Calculations with PBE in the unnamed code are made for one candidate after another, to find which of 9 nitrogen-doped crystals has a gap between filled and empty levels of 0.485 eV within 0.020 eV.

Values of change in volume per atom from prior calculations are available for all candidates:

\begin{tabular}{lrrr}
\hline
candidate & crystal structure & defect & change in volume (\%) \\
\hline
Mg2ZnO3 & P-3m1 & N-doped, cell of 24 atoms & 0.6 \\
Ag2O & Pn-3m & N-doped, cell of 24 atoms & -1.2 \\
SiO2 & P1 & N-doped, cell of 24 atoms & 0.7 \\
Ba2SrZr2SnO9 & Cmmm & N-doped, cell of 30 atoms & 0.8 \\
HfZnFe2O6 & R3 & N-doped, cell of 40 atoms & -0.2 \\
Ba2TiSnO6 & Pmm2 & N-doped, cell of 40 atoms & 0.1 \\
SrWO4 & I4\_1/a & N-doped, cell of 24 atoms & 0.7 \\
Al4SbAs2P & P-42m & N-doped, cell of 64 atoms & -2.0 \\
Y2O3 & C2/m & N-doped, cell of 30 atoms & 0.4 \\
\hline
\end{tabular}

Earlier results for nitrogen-doped crystals show that those with a larger change in volume per atom mostly have a larger gap between filled and empty levels. This guides the choice of candidates.

Starting with N-doped Mg2ZnO3, the result is 0.000 eV. As the value is below the target, N-doped Ba2SrZr2SnO9 is tried next, having a larger change in volume per atom (0.8 %). It yields 0.494 eV. This lies within the tolerance of the target, and the crystal is the one looked for. The search ends after two runs.